Using the unnamed code at the rVV10 level, I search for the pressure that brings the lattice parameter b of TaSe5 (Cmcm) to 12.4862 Å, with a tolerance of 0.0500 Å. I could only run calculations at 0, 1.5, 3 and 4.5 GPa, so the answer is restricted to these settings.

I start at 1.5 GPa and obtain 13.0885 Å. At this point my result was too high. It is known that pressure usually shortens the lattice parameters, so the next setting I chose was 4.5 GPa, and it yielded 12.5013 Å. This matches the target of 12.4862 Å within the tolerance, so I stopped the search after two runs.